### Which strain along [1-100] under uniaxial stress gives MoS2 (P6_3/mmc) the wanted transverse strain

For MoS2 (P6_3/mmc), we vary the strain along [1-100] under uniaxial stress and calculate the transverse strain with PBE+D3(BJ) in VASP 6.6.1 until it meets -0.131 %, within 0.030 %. Only the settings -1.6, -0.8, +0.8 and +1.6 % are available for runs.

A first run at -1.6 % returns 0.297 %.

The current result is too high, and a crystal that is stretched in one direction usually shrinks across it. The next run therefore uses +0.8 % and yields -0.146 %. That is within the tolerance, which ends the search after two runs.